**Finding the biaxial strain in the (100) plane that gives Ga6AsP5 (Pmm2) a chosen volume per atom**

At which biaxial strain in the (100) plane does the volume per atom of Ga6AsP5 (Pmm2) reach 21.278 Å³, within 0.040 Å³? Calculations with PBE in VASP 6.6.1 answer this. The choice is limited to -0.8, 0, +0.8 and +1.6 %, since runs are possible only there.

At -0.8 %, the first run gives 21.034 Å³. So far the result is too low, and stretching a crystal usually gives it more volume. The search therefore continues with 0 %, giving 21.294 Å³. That is close enough to 21.278 Å³. The search needed two runs in all. Between the runs, exactly 21.278 Å³ corresponds to about -0.049 %.